Search over biaxial strain in the (001) plane for a target volume per atom of Si3Ge3N8 (Pm)

Which biaxial strain in the (001) plane gives Si3Ge3N8 (Pm) a volume per atom of 11.610 Å³, to within 0.020 Å³? This is determined by calculations with PBE in GPAW. The choice of setting is restricted to -3, -2, -1 and 0 %.

A first calculation at 0 % yields 11.754 Å³. The current value is too high. Since stretching a crystal usually gives it more volume, the next run uses -2 %, which gives 11.463 Å³. The last two results, joined by a straight line, reach the target at about -1.0 %. At -1 %, the nearest available setting, the result is 11.609 Å³. That meets the target of 11.610 Å³. Search complete.